The question is at which pressure the Drude plasma energy of Ti (fcc) reaches 6.04 eV, within 0.03 eV. Calculations with PBEsol in the unnamed code answer it. Runs are available only at 0, 4, 8 and 12 GPa.

The search starts at 8 GPa. The result is 6.47 eV. The value exceeds the target. With only one run the direction is unclear. At 4 GPa, the second run gives 6.26 eV. A straight line through the last two results meets the target near −0.2 GPa. The run at 0 GPa gives 6.03 eV. No further runs are needed. The tolerance is met.

The table below lists all runs described above, in the order in which they were made.

| pressure (GPa) | Drude plasma energy (eV) |
|---|---|
| 8 | 6.47 |
| 4 | 6.26 |
| 0 | 6.03 |